Goal: a density of 9.634 g/cm³, within 0.200 g/cm³, among 15 crystals that contain nickel. Method PBE, program VASP, one crystal per run.

Mean atomic mass is available for every candidate:

| candidate | structure | mean atomic mass (u) |
|---|---|---|
| FeNi4 | C2/m | 58 |
| Al5CoNiPt2Ru | Amm2 | 74 |
| Ti2CoNiPd2Si2 | Pm | 60 |
| ZnCo4NiS8 | F-43m | 44 |
| MgInNi2 | Heusler | 64 |
| NiCuPdSn | F-43m | 87 |
| NiCu2Sn | F-43m | 76 |
| TiNiRuSi2 | I-4m2 | 53 |
| Fe3CoNi2 | C2/m | 57 |
| Ti2NbNiSi8 | Pmm2 | 39 |
| Ni3Ag2AuSn2 | Pmm2 | 103 |
| NiWGe | P4/nmm | 105 |
| CoNi6Pt | P4/mmm | 76 |
| Al4NiCu2Ir | Cmmm | 61 |
| NiPdSn2 | P2_1/m | 101 |

Guide for the search: in earlier results for crystals that contain nickel, density mostly rises with mean atomic mass, a higher mean atomic mass going with a higher density.

1. Run 1, Ti2NbNiSi8: density 4.601 g/cm³.
2. This is too low, so the next candidate has a higher mean atomic mass: NiCuPdSn, with 87 u. It gives 9.759 g/cm³.

This crystal fits. No further candidates checked.